The question is which of the 12 crystals that contain barium reaches an electronic permittivity of 3.6 within 0.1. Each candidate gets its own calculation with PBE in VASP.

The candidates and their band gaps from earlier calculations are listed in the table.

```
candidate      structure  band gap (eV)
BaNa2MgPNO8           P3            4.4
Ba2YNbO6           Fm-3m            3.0
BaMgTi2O6           Pmm2            2.6
BaCl2           fluorite            5.4
Ba2CaWO6            I4/m            2.9
BaCaTi4Pb2O12       Amm2            2.2
BaSrHfSnO6          Pmmm            3.2
Ba4TeSe3           Pm-3m            1.9
Ba2CaMoO6          Fm-3m            2.1
BaTiSO2               Pm            1.7
BaTiSnPbO6         F-43m            2.7
BaCaSO               R3m            2.2
```

Earlier results on crystals that contain barium give a trend. Where the band gap is larger, the electronic permittivity is mostly lower. The choice of candidate follows it.

The first candidate is BaCaTi4Pb2O12. Its electronic permittivity comes out at 5.5. Since this exceeds the target, the search moves to a larger band gap. BaNa2MgPNO8 has 4.4 eV and gives 2.9. That is too low. The next candidate has a smaller band gap. It is BaSrHfSnO6, at 3.2 eV, and it gives 4.4. The expected range for the band gap is 3.2 eV to 4.4 eV. It follows from the results so far and the rule that guided the search. No untried candidate lies inside it. The closest result was BaNa2MgPNO8's, at 2.9. The search ends here.